We look for the pressure that brings the lattice parameter c of SiO2 (P3_121) to 5.22 Å, within 0.01 Å, using r2SCAN+D3(BJ) calculations in VASP. We can compute the crystal only at 0, 3, 6 and 9 GPa.

Starting at 0 GPa, we get 5.39 Å.

The current value is too high. It is known that pressure usually shortens the lattice parameters, so the search shifts to 6 GPa and finds 5.25 Å.

Still short of the target, we push on to 9 GPa, which returns 5.22 Å.

That is within the tolerance, so the search stops here.